### A target minimum direct gap among crystals of three elements

Here we have 12 crystals of three elements, and we want the one whose minimum direct gap is 4.03 eV, give or take 0.20 eV. The minimum direct gap of each candidate gets calculated with revPBE in FLEUR MaX-R8.1, one after the other. For the structures, we used ones already relaxed with PBEsol, a separate method from the one used here. What we have to start with is the mean atomic mass of each one:

| candidate | structure | mean atomic mass (u) |
|---|---|---|
| HfSiO4 | P2_1/c | 45 |
| Bi2SO2 | I4/mmm | 96 |
| Al2SbP | R3m | 52 |
| ZnAl2O4 | spinel | 26 |
| Mg3Zn2O5 | I4/mmm | 28 |
| Cd3HgS4 | Cm | 83 |
| LaYO3 | P3m1 | 55 |
| Sc3InN4 | P-6m2 | 38 |
| Pb2SeS | P4/mmm | 131 |
| SiGeO4 | Cmmm | 27 |
| RbZnF3 | cubic perovskite | 42 |
| PbZrO3 | cubic perovskite | 69 |

Because earlier results for crystals of three elements show a higher mean atomic mass mostly paired with a smaller minimum direct gap, the mean atomic mass guides which candidate to try. The search opens with Mg3Zn2O5, with a minimum direct gap of 3.22 eV. This undershoots. The search turns to ZnAl2O4, whose mean atomic mass is lower at 26 u. The result is 4.15 eV. Here we have it: this crystal is the one we wanted.